Searching silicon-doped crystals for a target substitution energy

Using HSE06 in the unnamed code, we calculate the substitution energy of 16 silicon-doped crystals one by one until we find a value within 0.30 eV of 3.24 eV. The table below lists the change in volume per atom of each candidate, taken from earlier calculations.

```
candidate      crystal structure                      defect  change in volume (%)
Ca2SnO4                     Pbam  Si-doped, cell of 28 atoms                  -3.9
Ba3SnO                     Pm-3m  Si-doped, cell of 35 atoms                  -0.8
ZnSnAs2                    I-42d  Si-doped, cell of 32 atoms                  -2.0
Cu2GeS3                     Imm2  Si-doped, cell of 30 atoms                  -0.9
ZnS                          R3m  Si-doped, cell of 30 atoms                   0.7
ZrZnN2                      P3m1  Si-doped, cell of 36 atoms                   2.9
Cu2GeO4                 I4_1/amd  Si-doped, cell of 28 atoms                  -0.8
AlCuPt2                   P4/mmm  Si-doped, cell of 32 atoms                  -0.2
Ti2Al2Cu2PtIr              P-4m2  Si-doped, cell of 32 atoms                  -0.5
Sc4GaPt3                    R-3m  Si-doped, cell of 32 atoms                  -0.3
AlAs                   NiAs type  Si-doped, cell of 36 atoms                  -0.2
MgGa3Ni4                    R-3m  Si-doped, cell of 32 atoms                  -0.4
Ti2GaC                  P6_3/mmc  Si-doped, cell of 32 atoms                  -0.9
InP                    rock salt  Si-doped, cell of 32 atoms                  -1.6
BaTiO3                       R3m  Si-doped, cell of 35 atoms                   6.7
Ti8C5                       R-3m  Si-doped, cell of 26 atoms                   3.9
```

We rely on a trend seen earlier for silicon-doped crystals: where the change in volume per atom is larger, the substitution energy is mostly higher as well. This helps decide which candidate comes next.

Starting with Si-doped ZnSnAs2, we obtain 0.11 eV. That is below the target, so the next candidate should have a larger change in volume per atom: Si-doped AlCuPt2, whose change in volume per atom is -0.2 %. It gives 1.22 eV. The last two results, joined by a straight line, indicate a change in volume per atom of about 3.1 %. The next candidate is therefore Si-doped ZrZnN2, whose change in volume per atom of 2.9 % is closest, and the calculation gives 4.35 eV. A straight line through the last two results suggests a change in volume per atom near 1.8 %. Si-doped ZnS, at 0.7 %, is the nearest remaining candidate and yields 3.38 eV. Done after four runs: Si-doped ZnS comes out at 3.38 eV, within tolerance.